We want the biaxial strain in the (100) plane at which TiNbGe2 (Amm2) has a density of 7.139 g/cm³, to within 0.009 g/cm³. The runs use PBE in the unnamed code. The available settings are -0.75, 0, +0.75 and +1.5 %. There are no runs at any other setting.

The first calculation, at 0 %, yields 7.078 g/cm³. We know that stretching a crystal usually lowers its density. With the current value too low, that points to -0.75 %, and the run there gives 7.145 g/cm³. This lies within the tolerance of the target, and the search is done. Exactly 7.139 g/cm³ lies at about -0.683 %, interpolated between runs.